Among 12 crystals of space group Pm that contain oxygen, one with a mean nearest-neighbour distance of 1.88 Å within 0.01 Å is sought. The calculations use LDA in VASP 6.6.1, one candidate at a time.

Known values of mean atomic mass for the candidates are collected below.

```
candidate,mean atomic mass (u)
Zn2AlGa2InO8,38.57
Lu3YO6,70.98
Na2TeH2O,31.93
Ta2VSbO10,49.61
ZrHfTi2O8,41.12
TaSbO5,54.67
BaZr2PbO6,62.30
MgZn3O4,35.56
SiGePb2O8,53.59
TaVO5,44.56
BaCaHf2O6,63.04
La3YO6,60.16
```

The choice of candidates draws on earlier results for crystals of space group Pm that contain oxygen, in which those with a higher mean atomic mass mostly show a larger mean nearest-neighbour distance.

Starting with TaSbO5, the calculation gives 1.91 Å. Since the result is above the target, SiGePb2O8 is chosen next for its lower mean atomic mass of 53.59 u. Its result is 1.92 Å. The result for SiGePb2O8 moved away from the target, against the rule of thumb, so mean atomic mass is not all that counts. The search goes on. Since the result is too high, Ta2VSbO10 is chosen next for its lower mean atomic mass of 49.61 u, and it gives 1.89 Å. This crystal is the one that was looked for, and the search ends here.